The question here is which of 11 crystals that contain chlorine has an effective electron mass of 1.3 mₑ, within 0.1 mₑ. The effective electron mass is calculated one candidate at a time with PBE in PySCF 2.15.1. The geometries were taken from an earlier relaxation with PBEsol. The table below gives the band gap of the candidates, as obtained in earlier calculations.

```
candidate,structure,band gap (eV)
LaYCl6,P-6,4.3
Cs2Ag4IBrCl4,Pm,2.2
Cs2Pb2BrCl5,Cmmm,1.8
CsPbBrCl2,P4/mmm,1.4
Cs2Pb2Br3Cl3,R-3m,1.6
CaCl2,Pnnm,5.4
CsAg2BrCl2,P2_1/m,2.1
CsGeBrCl2,P4/mmm,0.4
CsAg2ICl2,P2_1/m,2.3
Cs2SnPbCl6,P4/mmm,1.1
CsRbPtCl6,F-43m,1.9
```

The choice of candidates is guided by earlier results for crystals that contain chlorine, in which a larger band gap mostly came with a larger effective electron mass.

A first calculation, for CsRbPtCl6, yields 0.8 mₑ. The result lies below the target. We therefore move to a larger band gap and calculate LaYCl6 (4.3 eV), which yields 1.3 mₑ. It matches the target of 1.3 mₑ within the tolerance, and the search stops after two runs.